For V2ZnO6 (C2/m), the biaxial strain in the (010) plane giving a band gap of 2.165 eV within 0.020 eV is searched for, using vdW-DF-C09 as implemented in SIESTA. Prior to these calculations, the structures were relaxed with r2SCAN. The settings considered here are restricted to -3, -1.5, 0, +1.5 and +3 %.

The first run, at 0 %, yields 2.246 eV. The value is too high. To determine which way the setting should be changed, a further run is performed at −1.5 %, which gives 2.167 eV. This lies within the tolerance, and the search was concluded after two runs.